# Finding the biaxial strain in the (110) plane that gives TiCo3 (Cu3Au type) a target density

At which biaxial strain in the (110) plane does the density of TiCo3 (Cu3Au type) reach 7.995 g/cm³, within 0.040 g/cm³? This is answered here by calculations with PBEsol in GPAW. For reference, the available settings are -3, -1.5, 0, +1.5 and +3 %, and no others.

A first run is made at 0 %. The result is 8.299 g/cm³. The value so far is too high. Since stretching a crystal usually lowers its density, the next run moves to +3 %, which gives 7.977 g/cm³. That is close enough to the target of 7.995 g/cm³, and the search stops here. For reference, interpolating the results gives about +2.83 % as the setting for exactly 7.995 g/cm³.